### Searching crystals of four elements for a target volume per atom

The search covers 10 crystals of four elements. The goal is a volume per atom of 11.03 Å³, within 0.70 Å³. One by one, candidates get an r2SCAN calculation in VASP.

We already know the mean atomic mass of all candidates. Here it is.

| candidate | structure | mean atomic mass (u) |
|---|---|---|
| Ti2NbVO8 | Cm | 30.6 |
| BAsPN | P3m1 | 32.7 |
| Ba2VInO6 | Fm-3m | 53.6 |
| GaBAsN | P3m1 | 42.4 |
| BaHfSb2S2 | P4mm | 103.9 |
| Nb2VCN2 | P3m1 | 46.1 |
| Cs4Au4I7Br5 | Cmm2 | 130.4 |
| HfNb2MoC4 | C2/m | 63.5 |
| CoCu3Pd4O8 | R-3m | 50.2 |
| Ge4SnTe4Se | Cm | 99.9 |

A rule of thumb guides the next pick. In earlier results for crystals of four elements, those with a higher mean atomic mass mostly have a larger volume per atom.

The first candidate is BaHfSb2S2. Its volume per atom comes out at 25.81 Å³. That is too high. So the next crystal should have a lower mean atomic mass. We pick CoCu3Pd4O8, with 50.2 u. It gives 10.85 Å³. The result is within the tolerance of the target value. This crystal is the answer.